The minimum direct gap of crystals that contain germanium and a search for a target value

Which of 9 crystals that contain germanium has a minimum direct gap of 2.69 eV, within 0.20 eV? I calculate the minimum direct gap with HSE06@PBE in GPAW, one candidate at a time. All structures come from an earlier relaxation with PBE. For every candidate I already know the mean atomic mass, as the following table shows.

| candidate | mean atomic mass (u) |
|---|---|
| Y2SiGeO7 (Pm) | 35.50 |
| ZrGeO4 (Cmmm) | 37.98 |
| ZrHfGe2O8 (I-4) | 45.25 |
| SiGe (Pmma) | 50.36 |
| SrGeO3 (R32) | 41.65 |
| Cs2RbGe3I9 (P-3m1) | 114.09 |
| Ge2Se3S (C2) | 69.04 |
| Si3Ge (R3) | 39.22 |
| Ge3Sn2Te5 (C2/m) | 109.33 |

Earlier results on crystals that contain germanium link a higher mean atomic mass to a smaller minimum direct gap in most cases, and I rely on that when picking candidates. First I calculate ZrGeO4, which gives 3.08 eV. The result lies above the target. Next I take ZrHfGe2O8, with a higher mean atomic mass of 45.25 u, and obtain 5.93 eV. With ZrHfGe2O8 the value moved the wrong way, which shows that the mean atomic mass is not the only thing that matters. The search goes on. Since the value is too high, I choose a crystal with a higher mean atomic mass, namely Ge3Sn2Te5 at 109.33 u. Its result is 0.43 eV. Too low, so the next candidate should have a lower mean atomic mass. I pick Ge2Se3S, with 69.04 u, which gives 2.71 eV. So this is the crystal the search was after, and I stop here.